For AlIn2Cu3O6 (C2/m), the band gap depends on the biaxial strain in the (001) plane. We look for the setting that gives 0.92 eV, within 0.01 eV, using r2SCAN in the unnamed code. The crystal structures were relaxed beforehand with PBEsol, a different method from the one used for these values. Runs can only be made at 0, +1, +2 and +3 %.

At +2 %, the starting point, the value comes out as 0.86 eV.

Too low. Since one run gives no direction, the next run is at +1 %, and it yields 0.92 eV. This meets the target of 0.92 eV within the tolerance. The search took two runs.